At which pressure does the minimum direct gap of KF (rock salt) reach 11.3 eV, within 0.1 eV? Calculations with G0W0@PBE in VASP 6.6.1 should answer this. The crystal structures were relaxed beforehand with PBEsol. Calculations can be done at 0, 5, 10 and 15 GPa and at no other setting.

At 0 GPa, the result is 9.9 eV. We started at the end of the range, and the result came out too low. That leaves settings on one side only. Next is 5 GPa, which gives 10.5 eV.

Drawing a straight line through the last two results gives roughly 11.7 GPa. The nearest setting we can use is 10 GPa, and it gives 10.9 eV. A straight line through the last two runs reaches the target at about 15.0 GPa. The nearest available setting is 15 GPa, which gives 11.3 eV. That is within the tolerance, so the search stops here.

Here are the runs from this text, listed in order.

| pressure (GPa) | minimum direct gap (eV) |
|---|---|
| 0 | 9.9 |
| 5 | 10.5 |
| 10 | 10.9 |
| 15 | 11.3 |